At which biaxial strain in the (0001) plane does the minimum direct gap of HfSiC2 (R3m) reach 1.620 eV, within 0.010 eV? Calculations with r2SCAN in VASP 6.6.1 are used to answer this question. Within this study, a crystal can be computed at -2.4, -1.2, 0, +1.2 and +2.4 % only.

The search begins at -2.4 %, where the result is 1.490 eV. Since the first run already used an extreme setting and its result came out too low, there was no choice about the direction of the next step. That step was 0 %, with a result of 1.596 eV. The change was in the right sense but too small, and the search proceeds further, to +2.4 %, where the result is 1.706 eV. The results at 0 % and +2.4 % bracket the target. A run at +1.2 %, which lies between them, yields 1.651 eV. The search ended without a match. The target of 1.620 eV falls between the results for the adjacent settings 0 % and +1.2 %, but both miss it by more than the tolerance allows. The nearest result came from 0 %, with 1.596 eV. Interpolating linearly between the two suggests the target would be reached at about +0.5 %.